The goal is a density of 4.69 g/cm³ for AlInSbP (Pmm2), within 0.01 g/cm³. We look for the biaxial strain in the (001) plane that gives it. The runs use revPBE+D3(BJ) in VASP. There are runs at -2, -1, 0, +1 and +2 %. Those are the only settings we can use.

The search begins at 0 %, which gives 4.60 g/cm³.

Right now we are too low. From physics, stretching a crystal usually lowers its density. So the next run should use -1 %. That run gives 4.64 g/cm³.

Use the last two points for a linear estimate. That gives about -2.3 %. The available setting nearest to it is -2 %, with 4.69 g/cm³.

That result falls inside the tolerance. The search ends here, with three runs in total.

Below is the full list of runs. Each row is one run, in the order it was made.

| strain (%) | density (g/cm³) |
|---|---|
| 0 | 4.60 |
| -1 | 4.64 |
| -2 | 4.69 |